Our goal was a strain normal to the plane of -0.68 %, within 0.09 %, for SiO2 (I-42d). The question was which biaxial strain in the (001) plane gave this, and we found out by calculation with CHGNet 0.3.0 in the chgnet package. We restricted ourselves to -2, -1, +1 and +2 %, because no calculations could be carried out at any other setting.

The first run, at -1 %, gave 0.25 %. We were too high at this stage. Since a crystal that is stretched in a plane usually gets thinner across it, we moved to +2 %, on the side that should correct this. That run gave -1.08 %. A straight line through the last two runs reached the target at about +1.1 %. The nearest setting available was +1 %, which gave -0.64 %. This was within the tolerance, so the search stopped here.